This page records a search for the biaxial strain in the (001) plane at which the mean nearest-neighbour distance of GeSnSeS (P2_1/m) comes to 2.5623 Å, with a tolerance of 0.0004 Å. All runs use rev-vdW-DF2 in Quantum ESPRESSO 7.5. Any answer must be taken from the settings that can actually be run, which are -2, -1, 0, +1 and +2 %.

A first calculation at +1 % yields 2.5601 Å.

The current value is too low. It is known that stretching a crystal usually moves its atoms apart, so +2 % is the sensible next step. The run at +2 % gives 2.5621 Å. That is close enough to the target of 2.5623 Å, and the search stops after two runs.